Dependence of the minimum direct gap of SnO2 (rutile) on pressure

We sought the pressure at which the minimum direct gap of SnO2 (rutile) reaches 1.07 eV within 0.03 eV, using PBEsol calculations in Quantum ESPRESSO. Calculations are available only at the following settings: 0, 4, 8 and 12 GPa.

We began at 0 GPa, which yields 0.84 eV.

The first run used the extreme setting and returned a value that was too low. This left settings on a single side of it, of which 4 GPa was tried next. The result was 1.05 eV. The result is within the tolerance, so no further runs were required.